**A search among crystals that contain titanium for a given density of states near the Fermi level**

This section reports on a search among 8 crystals that contain titanium for one with a density of states near the Fermi level of 0.24 states/eV per atom, with a tolerance of 0.01 states/eV per atom. Each candidate is calculated in turn with TASK in VASP 6.6.1. Prior to these calculations, the crystal structures had been relaxed with r2SCAN.

Each candidate's mean atomic mass, known beforehand, is given in the following table.

```
candidate                   mean atomic mass (u)
TiPbSe3 (cubic perovskite)                    98
HfTi2NbN4 (P4/mmm)                            53
Ba2TiTaO6 (Fm-3m)                             60
TiSe2 (rutile)                                69
TiMn2Ga5 (I4/mmm)                             63
Ti4O (Pm-3m)                                  41
TiCoN2 (P3m1)                                 34
TiGa5Cu2 (I4/mmm)                             65
```

Among crystals that contain titanium, earlier results indicate that a higher mean atomic mass mostly goes with a lower density of states near the Fermi level. The selection of candidates is guided accordingly.

The search started from TiCoN2, for which the calculated density of states near the Fermi level is 0.43 states/eV per atom. The result lies above the target. Accordingly, HfTi2NbN4 was selected, whose mean atomic mass of 53 u is higher. Its calculation yielded 0.36 states/eV per atom. The last result is too high, so a crystal with a higher mean atomic mass was taken next: TiSe2, with a mean atomic mass of 69 u. It gave 0.09 states/eV per atom. A straight line through the last two results places the target at a mean atomic mass of about 60 u. Of the remaining candidates, Ba2TiTaO6 comes nearest, at 60 u, and it gave 0.24 states/eV per atom. The result matches the target of 0.24 states/eV per atom, so this is the crystal that was looked for.